For Na3BrCl2 (P-6m2), the biaxial strain in the (0001) plane is sought that gives a band gap of 3.813 eV to within 0.005 eV. Each setting is evaluated with PBEsol in VASP 6.6.1. Because the runs were restricted to -3, -1.5, 0, +1.5 and +3 %, intermediate settings are not considered here.

Starting at 0 %, the calculation returns 3.846 eV. This is above the target, and a single run does not show in which direction to move, so a second run is made at -1.5 %. It gives 3.816 eV. With this value inside the tolerance, no further runs are needed.